**Reaching a target maximum zone-centre phonon frequency without LO shift in ScAlO3 (R3c) by varying the pressure**

The question: at which pressure does the maximum zone-centre phonon frequency without LO shift of ScAlO3 (R3c) reach 735.48 cm⁻¹, within 2.00 cm⁻¹? Calculations with PBEsol in VASP answer it. Only the settings 0, 2, 4 and 6 GPa are open to us.

We begin at 0 GPa. The result is 699.89 cm⁻¹. The search starts at the edge of the range of settings. That first value is already too low. So every remaining candidate lies on one side. Next comes 4 GPa. The result is 723.54 cm⁻¹. Draw a straight line through the last two results. It meets the target near 6.0 GPa. We run the nearest setting, 6 GPa, and get 735.15 cm⁻¹. This meets the target within the tolerance. The search took three runs.

The runs above are summarized in the table below. They appear in the order in which they were made.

```
pressure (GPa)  max. phonon at Γ, no LO shift (cm⁻¹)
0                                             699.89
4                                             723.54
6                                             735.15
```